In this example we wanted to know at which thickness of a hydrogen-capped film with (001) faces the electron affinity of Si2Ge (C2/c) reached 3.558 eV, within 0.010 eV. We answered this with HSE06@PBE calculations in GPAW. All structures had been relaxed with PBE before we ran the calculations described here. We could only run calculations at 6.5, 9.7, 12.9 and 16.2 Å, so we limited the search to these settings.

We started at 9.7 Å and got 3.471 eV. The result was too low. With only one point we could not know which way to go, so a second run at 16.2 Å followed. It gave 3.553 eV. This was within the tolerance, so the search stopped here.